Which biaxial strain in the (001) plane gives Al3Ni (Pmmm) a volume per atom of 13.535 Å³, within 0.004 Å³? We answer this with LDA calculations in GPAW 26.7.0. We treat the settings as a discrete list: -1.6, -0.8, 0, +0.8 and +1.6 %. A run at any value outside this list is not possible.

At 0 %, our first run yields 13.476 Å³. The value so far is too low. Since stretching a crystal usually gives it more volume, we move to +0.8 %, which gives 13.526 Å³. We are moving toward the target, but too slowly. A run further on, at +1.6 %, gives 13.537 Å³. The result matches 13.535 Å³ within the tolerance, which ends the search. An interpolation gives about +1.455 % as the setting for exactly 13.535 Å³.